The transverse speed of sound is to be calculated with PET-OMat-S in UPET, one crystal at a time, until one of 13 crystals of space group Cm that contain silicon is found with a value of 2.476 km/s, within 0.060 km/s.

The mean atomic mass of each candidate is already known and is listed below.

| candidate | mean atomic mass (u) |
|---|---|
| Si3Ge5Sn2 | 68.48 |
| Si3GeSn4 | 78.97 |
| HfTi7Si8 | 46.14 |
| NiPt6IrSi8 | 102.88 |
| TiTaSiGe | 82.38 |
| TiVSiGe | 49.88 |
| ZrHfSi3Ge | 71.10 |
| Si10GePb | 46.72 |
| TiNbSiGe | 60.37 |
| W3Si4Ge2 | 89.90 |
| Ni7RuSi8 | 46.04 |
| Si10GeSn | 39.35 |
| Si7GeSn4 | 62.01 |

Earlier results for crystals of space group Cm that contain silicon show that those with a higher mean atomic mass mostly have a lower transverse speed of sound. This guides the choice of the next candidate. Candidate 1 is Si10GePb, giving 3.693 km/s. Since the value is too high, the next crystal should have a higher mean atomic mass. The choice is W3Si4Ge2, at 89.90 u, and it yields 3.712 km/s. This runs against the rule of thumb: the result for W3Si4Ge2 lies further from the target. The mean atomic mass is therefore not the only thing that matters, and the search proceeds. Since the value is too high, the next crystal should have a higher mean atomic mass. The choice is NiPt6IrSi8, at 102.88 u, and it yields 2.474 km/s. This meets the target: NiPt6IrSi8 gives 2.474 km/s. In all, three runs were needed.